I looked for the strain along [110] under uniaxial stress at which CdO (rock salt) has a volume per atom of 13.639 Å³, within 0.005 Å³. The runs used PBE in VASP. The calculations can only be done at -0.8, 0, +0.8 and +1.6 %, so those are the values to pick from.

I began with a run at 0 %. It came out at 13.675 Å³. The value is too high. From physics, stretching a crystal usually gives it more volume. So the next run uses -0.8 %. The result is 13.641 Å³. This lies within the tolerance of the target. The search took two runs.